### Finding the pressure that gives SrF2 (fluorite) a chosen lattice thermal conductivity at 300 K

We want to find the pressure at which SrF2 (fluorite) has a lattice thermal conductivity at 300 K of 15.47 W/(m K), give or take 1.00 W/(m K). To do so, we run calculations with PBEsol in GPAW. The calculations can only be carried out at a fixed set of settings, namely 0, 5, 10, 15 and 20 GPa.

The search opens at 0 GPa, with a result of 8.17 W/(m K). The first run already used a setting at one end of the available range, and its result came out too low. That leaves only settings on one side to try, so the next run uses 5 GPa. It gives 16.11 W/(m K). This is close enough to the target of 15.47 W/(m K), so the search stops after two runs.